The biaxial strain in the (11-20) plane required for the maximum zone-centre phonon frequency without LO shift of ScAl2InO6 (R3) to reach 657.64 cm⁻¹, within a tolerance of 3.00 cm⁻¹, is located by a series of MACE-MPA-0 runs in MACE. Only the settings -2, -1, 0, +1 and +2 % were accessible to the calculations.

An initial run at 0 % yields 668.74 cm⁻¹. A value above the target is obtained, so a second point is required to establish the trend. At -1 %, 682.87 cm⁻¹ results. A linear estimate from the last two runs places the target near +0.8 %, so the closest available setting, +1 %, is used next and yields 656.48 cm⁻¹. The tolerance is therefore satisfied, and the search was completed after three runs.